This search concerns BaCa2Ti3O9 (Cmmm) and its volume per atom. The target is 12.10 Å³, with a tolerance of 0.02 Å³. The setting to vary is the pressure, and the runs use MACE-MPA-0 in MACE 0.3.16. Calculations are available only at 0, 1.5, 3, 4.5 and 6 GPa.

We begin with a run at 0 GPa. This gives 12.21 Å³. At this point the value is too high. The relevant fact is that pressure lowers the volume per atom. This points to 3 GPa as the next setting. The run gives 12.01 Å³. A straight line through the last two runs reaches the target at about 1.7 GPa. The nearest available setting is 1.5 GPa. It gives 12.11 Å³. This is within the tolerance of the target. The search stops here.